Selecting among crystals of space group Cm by band gap

This section follows a search through 10 crystals of space group Cm for a band gap of 4.449 eV, with a tolerance of 0.100 eV, where each candidate was calculated in turn with HSE06@PBE in GPAW. Each structure entered these calculations after a prior relaxation with PBE+D3(BJ). For every candidate, the table below gives the mean atomic mass, which was known beforehand.

| candidate | mean atomic mass (u) |
|---|---|
| Bi2IBr | 156.2 |
| MgHgBr2Cl2 | 75.9 |
| Cd3HgBr3Cl5 | 79.6 |
| Hf3Se2S4 | 91.3 |
| W4TeSe7 | 118.0 |
| MgCdBr2Cl2 | 61.2 |
| HfPt2Se5S | 110.6 |
| BiAs3Te5Se | 115.1 |
| Bi3SbTe6 | 151.4 |
| Ga3InSe4 | 80.0 |

Since earlier results for crystals of space group Cm mostly pair a higher mean atomic mass with a smaller band gap, candidates were chosen with this in mind. BiAs3Te5Se is taken first, and its band gap comes to 0.227 eV. Since the result lies below the target, the next candidate has a lower mean atomic mass. It is MgCdBr2Cl2, at 61.2 u, and it gives 4.483 eV. This is the crystal the search was looking for, so no further candidates were examined.